PET-OMAD-S calculations in UPET 0.3.1, one candidate at a time, are used to find which of 12 crystals of space group P6/mmm reaches a mean nearest-neighbour distance of 1.89 Å within 0.04 Å.

Known values of mean atomic mass for all candidates are given below.

| candidate | mean atomic mass (u) |
|---|---|
| KAs4IO6 | 46.81 |
| KAs4ClO6 | 39.19 |
| LaIn3Si2 | 89.92 |
| KAs4BrO6 | 42.89 |
| RbIn3Se2 | 97.98 |
| LaPd5 | 111.83 |
| LaAg3Si2 | 86.45 |
| HfTi3B8 | 34.05 |
| SrZn5 | 69.09 |
| LiCu5 | 54.11 |
| CaCu5 | 59.63 |
| VB2 | 24.19 |

Guided by earlier results, in which crystals of space group P6/mmm with a higher mean atomic mass mostly show a larger mean nearest-neighbour distance, the search proceeds accordingly.

First, CaCu5 is calculated: 2.54 Å.

To lower the result, the next candidate has a lower mean atomic mass: VB2 at 24.19 u, yielding 1.91 Å.

With this result, the crystal matching 1.89 Å is found.